Which of the crystals that contain antimony has the desired density

The aim of this search is to find which of 10 crystals that contain antimony has a density of 9.258 g/cm³, within 0.200 g/cm³. The density is calculated with revTPSS in VASP for one candidate at a time.

The known values of the mean atomic mass for the candidates are collected in the following table.

```
candidate       structure  mean atomic mass (u)
YPdSb        half-Heusler                105.70
AlBSb2              P-4m2                 70.33
YSb             rock salt                105.33
Li2BiSbS4          P4/mmm                 59.11
Al2SbP              P-4m2                 51.67
Al2SbP               P3m1                 51.67
Nb4Fe4Sb3As         P-43m                 86.27
TaGe2Sb               R3m                111.99
GaIn3Sb4            P-43m                112.65
PtSb4                Ccce                136.42
```

Earlier results for crystals that contain antimony indicate that a higher mean atomic mass mostly goes together with a higher density. The choice of candidates was based on this.

1. As a starting point, YPdSb is calculated, giving a density of 7.554 g/cm³.
2. Since the result lies below the target, the next candidate should have a higher mean atomic mass. This is PtSb4, with 136.42 u, and its calculation gives 9.195 g/cm³.

With this result the search is complete: this crystal is the one that was looked for, and it took two runs to find it.